**Tuning the band gap of GaInSeS (P3m1) through the biaxial strain in the (0001) plane**

At which biaxial strain in the (0001) plane does the band gap of GaInSeS (P3m1) come to 0.6 eV, within 0.1 eV? This is determined here by calculations with HSE06@PBE, carried out in GPAW 26.7.0. The crystal structures used here had been relaxed beforehand with PBE+D3(BJ). Only the settings -3, -1.5, 0, +1.5 and +3 % were available for the runs.

A first calculation at 0 % returns 1.4 eV.

The value is above the target. Since one run alone does not indicate the direction, a second calculation follows at -1.5 %, yielding 1.7 eV.

A linear estimate from the last two results places the target near +4.0 %, so the next run is at +3 %, the closest available setting. It yields 0.7 eV.

Since this falls within the tolerance, the search is finished.